**Matching of a target transverse speed of sound within a set of crystals that contain nickel**

The task is to identify which of 10 crystals that contain nickel has a transverse speed of sound of 2.30 km/s within 0.07 km/s. Candidates are calculated one after another with MACE-MPA-0, using MACE.

Values of mean nearest-neighbour distance from earlier calculations are given below for all candidates.

```
candidate   structure  mean nearest-neighbour distance (Å)
NiPO4          P3_121                                 1.60
NiPd7B4            Cm                                 2.09
AlCd2Ni            Pm                                 2.57
Fe2NiCuPt4     P4/mmm                                 2.66
Co2NiCu          Cmmm                                 2.47
In2Ni3Au2          Cm                                 2.55
NiPd2PtSi4       P4mm                                 2.42
Ni2O3            R-3c                                 1.94
Ni7PtSi8           Cm                                 2.30
FeCo2NiB4          Pm                                 1.96
```

The choice of the next candidate was guided by earlier results for crystals that contain nickel, according to which the transverse speed of sound mostly falls as the mean nearest-neighbour distance rises.

1. The calculation for NiPO4, chosen as the first candidate, gives 2.41 km/s.
2. With the result above the target, Ni2O3 is selected next for its larger mean nearest-neighbour distance of 1.94 Å. This yields 3.42 km/s.
3. The rule of thumb is not followed by Ni2O3, whose result moved away from the target. Factors other than the mean nearest-neighbour distance therefore play a role, and the search is continued. Since the value is too high, the search moves to a larger mean nearest-neighbour distance. For NiPd2PtSi4, with 2.42 Å, 2.65 km/s is obtained.
4. A straight line through the last two results places the target at a mean nearest-neighbour distance of about 2.64 Å. Of the remaining candidates, Fe2NiCuPt4 (2.66 Å) comes closest and gives 2.34 km/s.

This is within the tolerance of the target, 2.30 km/s, and this crystal is therefore identified as the one sought. The search ended after four runs.